MgO (rock salt): volume per atom against biaxial strain in the (111) plane

At which biaxial strain in the (111) plane does the volume per atom of MgO (rock salt) come to 9.57 Å³? The answer is found by calculations with PBE+D3(BJ) in Quantum ESPRESSO. A deviation of up to 0.03 Å³ is accepted. Only the settings -1, 0, +1 and +2 % are available for runs.

The search starts at 0 %. The result is 9.33 Å³. The current value is too low. It is known that stretching a crystal usually gives it more volume. The search therefore moves to +2 %, which gives 9.64 Å³. Since the target lies between the values at 0 % and +2 %, the search narrows to that range. The next setting is +1 %. It gives 9.48 Å³. No available setting meets the tolerance. The neighbouring settings +1 % and +2 % give results on either side of 9.57 Å³. Of the two, +2 % comes closest, with 9.64 Å³. Linear interpolation places the target near +1.6 %.